The electron affinity of AlP (zinc blende) is to be brought to 4.29 eV, within 0.04 eV, by choosing the thickness of a film with (110) faces. TPSS calculations in VASP 6.6.1 are used. Before the calculations, all structures were relaxed with PBE. The possible settings are 3.9, 7.8, 11.7 and 15.6 Å. Values between them were not calculated.

A first calculation at 3.9 Å yields 3.66 eV. A result that is too low at an extreme setting leaves settings on one side only. The search therefore continued with 11.7 Å. This run gave 4.42 eV. The results at 3.9 Å and 11.7 Å lie on either side of the target. So 7.8 Å is tried next. It gives 4.30 eV. This is close enough to the target. The search took three runs in all.